At which pressure does the mean nearest-neighbour distance of Cs2CdSnBr5Cl (Amm2) reach 2.890 Å? We allow a tolerance of 0.007 Å and find the answer with PBEsol calculations in GPAW. To answer this, we work with a short list of settings: 0, 2, 4 and 6 GPa. No other settings can be used for the runs.

We begin at 0 GPa. This first run gives 2.946 Å.

Let us use what we know from physics. The current value is too high, and pressure usually brings the atoms closer together. That points us toward 4 GPa, and the calculation gives 2.847 Å.

A linear estimate from the last two runs puts the target at about 2.3 GPa. The nearest setting we can use is 2 GPa, which gives 2.888 Å.

That result lies within the tolerance, and we can stop here. The search took three runs.

The following table gathers the runs we have just walked through, from first to last.

```
pressure (GPa)  mean nearest-neighbour distance (Å)
0                                             2.946
4                                             2.847
2                                             2.888
```